Among 12 crystals of space group P-4m2 that contain antimony, we seek one with a mean nearest-neighbour distance of 2.66 Å ± 0.01 Å, computing candidates in turn with revTPSS using VASP.

For guidance, the mean atomic mass of each candidate is listed:

```
candidate,mean atomic mass (u)
Nb2Fe2SbAs,82.36
GaAlSb2,85.06
GaInSb2,107.02
Al2SbAs,62.66
B2SbAs,54.58
InAlSb2,96.33
In2SbP,95.59
Ga2SbP,73.05
Al2SbP,51.67
AlBSb2,70.33
Ga2SbAs,84.03
In2SbAs,106.58
```

Guided by earlier results, in which crystals of space group P-4m2 that contain antimony with a higher mean atomic mass mostly show a larger mean nearest-neighbour distance, the search proceeds accordingly.

The first candidate, Al2SbP, gives 2.48 Å.

The result falls short of the target. Next is AlBSb2, with a higher mean atomic mass of 70.33 u, which yields 2.42 Å.

The step to AlBSb2 went the wrong way, showing that the mean atomic mass is not all that counts. We continue. Since the value lies below the target, we turn to InAlSb2, whose mean atomic mass is higher at 96.33 u. It gives 2.72 Å.

Linear estimation suggests a mean atomic mass of about 91.13 u. Among those left, In2SbP (95.59 u) is closest, with a result of 2.66 Å.

With this result, the crystal matching 2.66 Å is found.